Goal: find the thickness of a film with (001) faces at which the electron affinity of MgO (rock salt) reaches 1.508 eV, within 0.010 eV. Calculations with PBEsol in GPAW are used to answer this. Available settings for the runs: 4.2, 8.4, 12.6 and 16.8 Å, and no others.

At 8.4 Å, the first calculation returns 1.628 eV. That is too high, and one run does not show which way to move, so a second run goes at 4.2 Å. It gives 1.890 eV. Next comes 16.8 Å, on the other side, because the previous step led away from the target. It yields 1.507 eV. This meets the tolerance. Search finished.